### A search of point defects in crystals that contain oxygen for a specified change in volume per atom

Using PBEsol in VASP 6.6.1, we compute the change in volume per atom of 13 point defects in crystals that contain oxygen one by one until a candidate reaches 1.50 % within 0.20 %.

Earlier calculations give the following values of distance to the site's neighbours for the candidates.

| candidate | crystal structure | defect | mean distance to neighbours (Å) |
|---|---|---|---|
| ZrHf3O8 | I-42m | V-doped, cell of 24 atoms | 1.8413 |
| HfTiCO | R3m | Zr-doped, cell of 28 atoms | 2.2689 |
| BaTaO3 | R-3m | 14.3% La, −2% biaxial strain in the (111) plane | 2.2713 |
| ReO3 | ReO3 type | F-doped, cell of 32 atoms | 1.9923 |
| Ba2TiSnO6 | P4mm | Bi-doped, cell of 40 atoms | 2.1782 |
| SrRuO3 | I4/mcm | 4.17% N | 1.7868 |
| SrO | rock salt | As-doped, cell of 32 atoms | 2.8175 |
| Al3GaO6 | R3 | 16.7% Sn | 2.2094 |
| Ga2O3 | C2/m | Al-doped, cell of 30 atoms | 1.7835 |
| MgO | rock salt | 6.25% F | 2.2190 |
| InCuO2 | R-3m | Sn-doped, cell of 28 atoms | 2.1200 |
| SiGeO4 | I4_1md | Ga-doped, cell of 36 atoms | 1.9293 |
| HfSO | P2_13 | P-doped, cell of 24 atoms | 2.9076 |

In earlier results for point defects in crystals that contain oxygen, crystals with a larger distance to the site's neighbours mostly show a larger change in volume per atom. The search relies on this trend.

SrRuO3 with 4.17% N comes first, with a calculated change in volume per atom of 0.02 %. A larger distance to the site's neighbours should raise the result, so we calculate F-doped ReO3, with 1.9923 Å, and find 0.61 %. From a straight line through the two most recent results, the target corresponds to a distance to the site's neighbours of about 2.3023 Å. The closest remaining crystal is BaTaO3 with 14.3% La (2.2713 Å), with a result of 3.83 %. A straight line through the last two results puts the target at a distance to the site's neighbours of about 2.0694 Å. Of the remaining candidates, Sn-doped InCuO2 comes closest (2.1200 Å) and gives 0.91 %. A linear estimate from the last two results places the target near a distance to the site's neighbours of 2.1506 Å. The nearest remaining candidate, Bi-doped Ba2TiSnO6 with 2.1782 Å, yields 2.47 %. The search ends here without a match. Taken together with the rule that guides the search, the results so far place the wanted crystal at a distance to the site's neighbours between 2.1200 Å and 2.1782 Å, yet none of the untried candidates lies in that range. The closest result is that of Sn-doped InCuO2, with 0.91 %.